**Adjusting the pressure to bring K6Si2O7 (P2_1/c) to a target minimum direct gap**

The task is to find the pressure for which the minimum direct gap of K6Si2O7 (P2_1/c) equals 5.5 eV, allowing 0.1 eV. Runs are done with r2SCAN in GPAW. We are restricted to 0, 4, 8 and 16 GPa. Any other setting cannot be run.

Starting at 0 GPa gives 4.3 eV. A value below the target at the end of the range leaves only one direction open. The run with 4 GPa comes next and gives 4.7 eV. Moving on in the same direction to 16 GPa, since the last step fell short, gives 5.5 eV. Inside the tolerance, so search finished. Total: three runs.